## Screening of crystals that contain gallium for a prescribed band gap

From 11 crystals that contain gallium, a crystal with a band gap of 1.1 eV, within 0.1 eV, is to be found. Candidates are calculated singly with r2SCAN+D3(BJ) in GPAW. Earlier calculations give the following values of volume per atom for the candidates.

| candidate | structure | volume per atom (Å³) |
|---|---|---|
| GaIn2S4 | P3m1 | 23.836 |
| GaAs | zinc blende | 22.580 |
| Ga3AlN4 | P3m1 | 11.295 |
| GaAlP2 | P-4m2 | 20.325 |
| GaIn3Sb4 | Amm2 | 32.818 |
| SrGaSiH | P3m1 | 18.490 |
| GaTlAsP | Pmm2 | 24.691 |
| Ga4TeSe2S | P3m1 | 25.166 |
| Ga3CuP2S2 | P-4m2 | 19.406 |
| GaB2As2P | P3m1 | 15.717 |
| GaInSbP | P3m1 | 26.797 |

Among crystals that contain gallium, a larger volume per atom has mostly been found together with a smaller band gap in earlier calculations, and the search is guided accordingly.

1. The first candidate is GaAlP2, with a band gap of 1.9 eV.
2. Too high. A larger volume per atom is chosen next, that of Ga4TeSe2S (25.166 Å³), which yields 0.9 eV.
3. A straight line through the last two results puts the target at a volume per atom of about 24.198 Å³. GaIn2S4 comes nearest among those left (23.836 Å³) and gives 0.0 eV.
4. The value for GaIn2S4 departs from the target despite the rule of thumb, indicating that the volume per atom is not decisive by itself. The search proceeds. Since the value is too low, GaAs is calculated next for its smaller volume per atom of 22.580 Å³. The result is 1.1 eV.

The crystal sought is thus identified after four runs.